## Finding the biaxial strain in the (111) plane that gives WS3 (ReO3 type) a target in-plane stress

The aim is to find the biaxial strain in the (111) plane at which WS3 (ReO3 type) has an in-plane stress of -2.8 GPa (tolerance 0.3 GPa). Calculations were run with r2SCAN in VASP 6.6.1. The available settings are limited to -2.4, -1.2, +1.2 and +2.4 %.

A first calculation at +1.2 % returns 1.5 GPa.

It is known that more stretching needs more tensile stress. As the value at this point was too high, -1.2 % was chosen next and returned -1.5 GPa.

A straight line through the last two runs reaches the target at about -2.2 %. The nearest available setting is -2.4 %, which gives -3.0 GPa.

As this is close enough to the target of -2.8 GPa, no further runs were needed.